Our target is a band gap of 2.532 eV, within 0.100 eV, among 9 crystals that contain germanium. Candidates are calculated one at a time with LDA in VASP. For guidance we list the known mean atomic mass of each candidate:

```
candidate     structure  mean atomic mass (u)
Si3GeO8            Cmmm                    24
SiGe2              P3m1                    58
CdGeAsP      I2_12_12_1                    73
MgGeN2           Pna2_1                    31
NiGeAs     half-Heusler                    69
ZrGe5N8            R-3m                    40
Hf2SiGeO8          C2/m                    49
CaGeO3             Pnma                    32
TiVSi2Ge2          F222                    50
```

We are guided by earlier results for crystals that contain germanium, in which a higher mean atomic mass mostly came with a smaller band gap. First in line is TiVSi2Ge2. Its band gap is 0.000 eV. Being below the target, this calls for a candidate with a lower mean atomic mass. Si3GeO8, at 24 u, gives 3.962 eV. The last two results, joined by a straight line, suggest a mean atomic mass of about 33 u. Among the remaining crystals, CaGeO3 with 32 u is closest. Its result is 2.583 eV. The search ends with CaGeO3, which gives 2.583 eV and so meets the target after three runs.